Biaxial strain in the (11-20) plane needed for a given band gap in ZnSiN2 (P3m1)

This entry records a search for the biaxial strain in the (11-20) plane at which ZnSiN2 (P3m1) attains a band gap of 0.493 eV to within 0.020 eV, using PBE in VASP. For this question the available runs cover 0, +1, +2 and +3 % only.

The first run, at 0 %, gives 0.610 eV. Too high at the extreme setting, so the next run moves inward. At +1 % the result is 0.507 eV. This meets the target of 0.493 eV within the tolerance, and the search is complete.